## Sr3Mo2O9 (R-3c): finding the pressure that gives a chosen lattice parameter c

We seek the pressure at which the lattice parameter c of Sr3Mo2O9 (R-3c) comes to 13.097 Å, within 0.010 Å. Each run is a calculation with LDA in VASP. Only the settings 0, 1.5, 3 and 6 GPa can be computed.

The search starts at 0 GPa, where the value is 13.193 Å. At this stage the value is too high. Because pressure usually shortens the lattice parameters, the search moves to 1.5 GPa. The result is 13.122 Å.

The direction was right, but the step was too short. At 3 GPa, further along, the value is 13.060 Å. The search ends without a setting that meets the tolerance. The target of 13.097 Å is bracketed by the results for 1.5 GPa and 3 GPa, which are neighbours. Of these, 1.5 GPa comes closest, with 13.122 Å. Between the two results, a straight line meets the target near 2.1 GPa.